### Crystals that contain indium: screening by band gap

Among 11 crystals that contain indium, the one with a band gap of 1.595 eV, within 0.060 eV, is sought. Candidates are calculated one after another with r2SCAN+D3(BJ), using GPAW. The structures used here had been relaxed previously with a separate method, PBE+D3(BJ). Known values of the mean atomic mass for all candidates are given in the table.

```
candidate          mean atomic mass (u)
InBiPCl (R3m)                        98
In2SeS (P3m1)                        85
GaInTe2 (P6_3mc)                    110
In2BiSb (P4mm)                      140
InTe (rock salt)                    121
In2Te3 (Imm2)                       122
In2SeS (P-3m1)                       85
InS (P-6m2)                          73
GaIn3TeSe3 (P3m1)                    97
AlGaInSe2S (Cm)                      67
InH3O3 (P2_1/c)                      24
```

In selecting candidates, use was made of the observation that crystals that contain indium with a higher mean atomic mass mostly have a smaller band gap, according to earlier results. The first calculation, for InH3O3, yields a band gap of 3.562 eV. Since the result is too high, In2SeS (P3m1) is chosen next for its higher mean atomic mass of 85 u. Its calculated value is 0.889 eV. By a straight line through the last two points, the target corresponds to a mean atomic mass of about 69 u. AlGaInSe2S, with 67 u, is the closest of the remaining crystals and gives 1.579 eV. This crystal is therefore the one sought.